Calculations with PBEsol in VASP determine at which share of As replaced by P the density of Cu4BiAs3S4 (Pm) reaches 5.3 g/cm³ within 0.1 g/cm³. Runs exist for 0, 33.3, 66.7 and 100 % and for no other setting.

At 33.3 %, the first run yields 5.5 g/cm³. The value is too high. Since a single run gives no direction, a second run follows at 100 %, giving 5.1 g/cm³.

A straight line through the last two runs reaches the target at about 67 %. The nearest available setting, 66.7 %, gives 5.3 g/cm³. This meets the target within tolerance, which ends the search.